Selecting from crystals of space group C2 by band gap

This section identifies which of 11 crystals of space group C2 has a band gap of 4.0 eV, within 0.2 eV. We calculated candidates one by one with r2SCAN in the unnamed code. Before these calculations, the structures were relaxed with PBEsol.

The mean atomic mass of each candidate is known and given in the table.

```
candidate   mean atomic mass (u)
Zr3Hf2AlN6                  61.8
RbCuH2O2                    30.5
Si3CO8                      18.7
LiNbP3HO10                  22.1
Sn3CO8                      41.3
LiVP3HO10                   19.5
V2ZnO6                      29.3
Ti3SiO8                     25.0
Ge3CO8                      29.8
Ge5Sn2Pb3                  122.2
FeNi                        57.3
```

We guided the choice by a trend seen in earlier results for crystals of space group C2. Those with a higher mean atomic mass mostly show a smaller band gap.

Sn3CO8 was calculated first. It gives 1.7 eV. To raise the result, we chose Si3CO8, whose mean atomic mass is lower (18.7 u). This gives 6.6 eV. A straight line through the last two results points to a mean atomic mass near 30.7 u. The nearest candidate left is RbCuH2O2 (30.5 u), and it gives 2.7 eV. The linear estimate for the mean atomic mass is 26.6 u. Among those left, Ti3SiO8 is closest, at 25.0 u. Its value is 3.9 eV. The result lies within the tolerance. This crystal is the one sought for a target of 4.0 eV, found after four runs.